Candidates: 10 crystals of space group P4/mmm. Wanted: a longitudinal speed of sound of 5.52 km/s, allowing 0.07 km/s. Each is calculated in turn with CHGNet 0.3.0 in the chgnet package. The mean atomic mass of each candidate is already known:

| candidate | mean atomic mass (u) |
|---|---|
| La3Al2FeO9 | 44.70 |
| NbPbNO2 | 69.22 |
| WMoO6 | 46.97 |
| Ca2VGeO6 | 29.97 |
| MgCdO2 | 42.18 |
| Sr3Zr2HfO9 | 51.19 |
| Sr2HfMnO6 | 50.47 |
| Sr2ZrMnO6 | 41.74 |
| Ba2NbFeO6 | 51.94 |
| Sr2TiMnO6 | 37.40 |

Earlier results for crystals of space group P4/mmm show that those with a higher mean atomic mass mostly have a lower longitudinal speed of sound. Used this to choose the next candidate.

First candidate: WMoO6, longitudinal speed of sound 7.71 km/s. The value is too high, so the next pick has a higher mean atomic mass. NbPbNO2, with 69.22 u, gives 5.50 km/s. This is the crystal sought (target 5.52 km/s). Search stopped after two runs.